One candidate at a time, the maximum zone-centre phonon frequency without LO shift of 11 crystals of three elements is calculated with SevenNet-l3i5 in SevenNet 0.13.0 until one comes to 1123.2 cm⁻¹, within 30.0 cm⁻¹.

The mean atomic mass of each candidate is already known and is listed below.

```
candidate              mean atomic mass (u)
MoTe2O9 (Cmmm)                           41
La3ZrO (Pm-3m)                          105
SnC2O6 (C222)                            27
Ca3ZnO4 (Pmm2)                           31
NaMgSb (P4/nmm)                          56
Co2MoSi (Heusler)                        60
AlGaAu (half-Heusler)                    98
Ti3MoSi4 (Pm)                            44
FeW3B8 (P3m1)                            58
NbReP (Pnma)                            103
La5ScO9 (P3m1)                           59
```

The choice follows a trend seen in earlier results for crystals of three elements: where the mean atomic mass is higher, the maximum zone-centre phonon frequency without LO shift is mostly lower. The search starts with NaMgSb, which gives 221.3 cm⁻¹. This is too low, so the next candidate has a lower mean atomic mass: SnC2O6, with 27 u. It gives 1112.6 cm⁻¹. This is the crystal that was looked for, after two runs.